# Which of the crystals that contain magnesium has the wanted minimum direct gap

The target is a minimum direct gap of 3.7 eV, with a tolerance of 0.2 eV, among 11 crystals that contain magnesium. Each candidate is calculated separately with HSE06 in VASP. These runs start from structures that had already been relaxed with r2SCAN.

Every candidate has a known mean atomic mass, shown in the following table.

| candidate | structure | mean atomic mass (u) |
|---|---|---|
| MgH2 | rutile | 8.8 |
| BaMg2Sb2 | I4/mmm | 85.9 |
| MgO | NiAs type | 20.2 |
| SrMg2Bi2 | P-3m1 | 110.8 |
| MgCdO2 | P4/mmm | 42.2 |
| Mg3ZnSe4 | P-43m | 56.8 |
| Mg2Zn4Se3S3 | P3m1 | 53.6 |
| SrMgS2 | P4/mmm | 44.0 |
| Mg2ZnCdO4 | R-3m | 36.3 |
| Ca2MgWO6 | Fm-3m | 38.4 |
| MgCu2GeSe4 | I-42m | 67.5 |

Among crystals that contain magnesium, a higher mean atomic mass has mostly gone with a smaller minimum direct gap in earlier results, so the next candidate is chosen accordingly.

The search begins with Mg2Zn4Se3S3, which gives 2.8 eV.

The last result lies below the target. Going to a lower mean atomic mass, the choice is Ca2MgWO6 with 38.4 u, giving 4.1 eV.

The last result lies above the target. Going to a higher mean atomic mass, the choice is SrMgS2 with 44.0 u, giving 2.5 eV.

The result is below the target, so I moved to a crystal with a lower mean atomic mass, namely MgCdO2 at 42.2 u. It gives 3.6 eV.

This is close enough to 3.7 eV, and the search ends here after four runs.